This memo records a search for the pressure at which Cu2O (Pn-3m) reaches a minimum direct gap of 0.55 eV, give or take 0.01 eV. All runs use PBE in Quantum ESPRESSO 7.5. For this check, calculations are possible at 0, 2.5, 5 and 7.5 GPa only, and I cannot add intermediate settings.

The first run, at 0 GPa, gives 0.51 eV. I began at one end of the available settings. The value was too low, so the only settings left to try were on one side, and I continued with 5 GPa. It gave 0.59 eV.

From the last two runs, a linear estimate points to about 2.5 GPa, so I chose 2.5 GPa as the nearest available setting. It gives 0.55 eV. The result is within tolerance of the target, so no further runs are needed. Total: three runs.